**Effective electron mass among crystals of three elements**

Among 12 crystals of three elements, the target is an effective electron mass of 0.25 mₑ to within 0.03 mₑ. Calculations use r2SCAN in the unnamed plane-wave code and treat one candidate at a time. Lattice parameters and atomic positions were fixed at the values from an rVV10 relaxation.

Earlier calculations already provide the band gap for each candidate. These values are:

| candidate | band gap (eV) |
|---|---|
| AlB3P4 (Amm2) | 0.6 |
| CdSn3O4 (P4mm) | 0.7 |
| AlBN2 (Amm2) | 3.1 |
| CrMoO6 (P2_1/m) | 1.6 |
| W2SeS3 (P3m1) | 0.9 |
| Pb4SO3 (Pm) | 1.7 |
| Mo2SeS3 (P3m1) | 0.7 |
| CdSn5S6 (Cmm2) | 0.4 |
| MgSn3O4 (P4mm) | 1.5 |
| GeSn3O4 (P4mm) | 0.9 |
| AlB3As4 (Amm2) | 0.6 |
| Ge2BrN (Pmn2_1) | 1.1 |

The search draws on a trend seen earlier for crystals of three elements: a larger band gap mostly comes with a larger effective electron mass.

For CdSn3O4, the first candidate, the effective electron mass comes out at 1.02 mₑ.

Too high. Next is CdSn5S6, whose band gap is smaller at 0.4 eV. Result: 0.24 mₑ.

This crystal meets the target of 0.25 mₑ, and the search stops here.